Calculations with PBE in CP2K are made one candidate at a time, to find which of 13 crystals that contain scandium has an effective hole mass of 1.54 mₑ, within 0.10 mₑ. Earlier calculations already give the minimum direct gap of each candidate, as the table shows.

| candidate | structure | minimum direct gap (eV) |
|---|---|---|
| NaScZr2O6 | Amm2 | 3.636 |
| ScZnInO4 | R3m | 1.699 |
| Mg2ScVO6 | Cc | 2.293 |
| K2LaScTe4 | C2/m | 1.179 |
| LaSc2BiO6 | P3m1 | 1.968 |
| CaSc2HfO6 | R3 | 4.506 |
| Sr2ScTaO6 | P4/mmm | 1.555 |
| ScAlBi2O6 | P-6m2 | 1.508 |
| Sc2Si2O7 | C2/m | 4.443 |
| ScAlO3 | R-3 | 4.476 |
| LaScS3 | P3m1 | 1.814 |
| KScTi2O6 | P4/mmm | 1.822 |
| LuScInN3 | Imm2 | 1.549 |

Among crystals that contain scandium, a larger minimum direct gap has mostly gone together with a larger effective hole mass in earlier results, and that pattern guides the search.

First up is KScTi2O6, with a result of 1.43 mₑ.

To bring the value up, a crystal with a larger minimum direct gap is chosen: LaSc2BiO6, at 1.968 eV. It gives 1.53 mₑ.

That matches the target of 1.54 mₑ, so this crystal is the one sought.